The question here is which of 8 crystals that contain palladium has a bulk modulus of 38 GPa, within 6 GPa. The bulk modulus is calculated with r2SCAN+rVV10 in the unnamed code, one candidate at a time.

The table below lists the volume per atom of each candidate, taken from earlier calculations.

```
candidate   structure  volume per atom (Å³)
HfPdS4           P2/m                20.468
Au3Pd      Cu3Au type                16.554
CaPd5Se        P4/mmm                16.842
LaPd5          P6/mmm                18.168
ZrPdS4           P2/m                20.569
CaPd5          P6/mmm                17.648
AuPd           P4/mmm                15.899
AuPd3      Cu3Au type                15.313
```

Earlier results help here. Among crystals that contain palladium, those whose volume per atom is larger mostly have a bulk modulus that is lower, and this guides the choice.

The first candidate is AuPd, and its bulk modulus comes out as 183 GPa. Since the result is too high, we move to ZrPdS4, whose volume per atom of 20.569 Å³ is larger. Its result is 38 GPa. This crystal is the one we were looking for, found after two runs.